# Setting the strain normal to the plane of KLaZr2O6 (I-42m) by varying the biaxial strain in the (001) plane

At what biaxial strain in the (001) plane does the strain normal to the plane of KLaZr2O6 (I-42m) reach 1.9 %, to within 0.2 %? We answer this with r2SCAN calculations in VASP. Since calculations could be done at -2.4, -1.2, +1.2 and +2.4 % only, the question must be answered among these values.

The search opens with a run at +1.2 %, which gives −0.7 %. The value so far is too low. Since a crystal that is stretched in a plane usually gets thinner across it, the next setting to try is −1.2 %, which gives 0.8 %. Drawing a straight line through the last two results, we expect the target near −3.0 %. We therefore run at −2.4 %, the closest available setting, and obtain 1.8 %. This meets the target: at −2.4 % the result is 1.8 %, after three runs in all.